The question addressed here is what share of Sn replaced by Si gives Sn (I4_1/amd) a volume per atom of 23.9 Å³, to within 0.6 Å³. Each step is a calculation with PBEsol, carried out in VASP. The available settings are limited to 0, 25, 50, 75 and 100 %.

The first run, at 0 %, gives 26.8 Å³.
The first run used a setting at one end of the available range, and its value was too high. Only settings on one side therefore remain, and the next is 50 %, which gives 21.0 Å³.
On a straight-line estimate the target falls at about 25 %, so the next run is at the nearest setting, 25 %. It gives 24.1 Å³.
This meets the target within the tolerance, and the search finished after three runs.